# Target minimum direct gap within crystals of space group C2/m

Among 15 crystals of space group C2/m, one with a minimum direct gap of 1.521 eV, within 0.200 eV, is sought. Each candidate gets its own HSE06 calculation in VASP. The crystal structures had been relaxed with r2SCAN before these calculations.

Candidates with their known mean atomic mass:

```
candidate   mean atomic mass (u)
Ca3V2O8                    26.93
HfPt2SnS8                  78.65
V2Cd2O7                    39.88
GaInO3                     46.51
YCu3Au2O6                  64.12
Y2Si2S7                    41.67
ScInO3                     41.55
Pb10SeS9                  121.98
Y2Si2Se7                   71.53
Y2Si2O7                    31.45
Cd8Se5S3                   86.89
LaSc4InN6                  43.13
NaTi2BiO6                  42.37
Ge6Te2Se3S                 80.00
HfSiGe2O8                  39.99
```

The choice follows earlier results for crystals of space group C2/m: those with a higher mean atomic mass mostly have a smaller minimum direct gap. Starting with HfSiGe2O8: 4.366 eV. The value lies above the target. A higher mean atomic mass is called for, and Ge6Te2Se3S, at 80.00 u, gives 0.261 eV. A linear estimate from the last two results points to a mean atomic mass near 67.72 u. The closest remaining candidate is YCu3Au2O6, at 64.12 u, which gives 1.550 eV. That matches the target of 1.521 eV within the tolerance. Search done after three runs.